We want the biaxial strain in the (111) plane at which the density of LaB6 (Pm-3m) comes to 4.91 g/cm³, give or take 0.01 g/cm³, and we are finding it with PBEsol in VASP 6.6.1. For now, the set of settings we can run is limited to -3, -2, -1 and 0 %.

We started at 0 % and got 4.80 g/cm³. So far the result is too low. Since stretching a crystal usually lowers its density, we moved to -1 % next, and that gave 4.86 g/cm³. The linear estimate from the two most recent runs is about -1.8 %, so we went to the nearest available setting, -2 %. That gives 4.92 g/cm³. That is within the tolerance, so the search ends here after three runs.